The target is a shear modulus of 49.8 GPa, with a tolerance of 2.0 GPa. There are 9 crystals that contain aluminium to choose from. We calculate them one at a time, with PET-MAD-S 1.6+D3(BJ) in UPET 0.3.1. The next table shows one known value per candidate. It is the volume per atom, taken from earlier calculations.

```
candidate            volume per atom (Å³)
Al3Ga4As7 (R3m)                      22.5
YAl2Ga4InN8 (Pm)                     12.3
Al5Sb2P3 (R3m)                       23.5
AlGaSbP (R3m)                        24.1
AlInO3 (R32)                         10.4
AlGa3TlAs5 (R3m)                     23.9
Al2CS (P3m1)                         15.2
AlGa3In4Sb8 (I-4m2)                  31.4
Al7Sb4P3 (R3m)                       25.1
```

We can use earlier results for crystals that contain aluminium. In these, a larger volume per atom usually comes with a lower shear modulus. So the volume per atom helps us choose.

The search starts at AlInO3. There the shear modulus is 100.3 GPa. The result is above what we want. We turn to AlGaSbP, which has a larger volume per atom of 24.1 Å³. Its calculation gives 35.9 GPa. By a straight line through the last two points, the target lies near 21.1 Å³ in volume per atom. Al3Ga4As7 (22.5 Å³) is nearest and gives 40.5 GPa. The value lies below the target. The next candidate should have a smaller volume per atom. Al2CS has 15.2 Å³, and it gives 66.5 GPa. After four runs, the search has not found the crystal it was looking for. The search rule and the results so far both point to a volume per atom between 15.2 Å³ and 22.5 Å³. We checked the remaining candidates against this range. None of them falls inside it. For comparison, the closest result was 40.5 GPa, for Al3Ga4As7.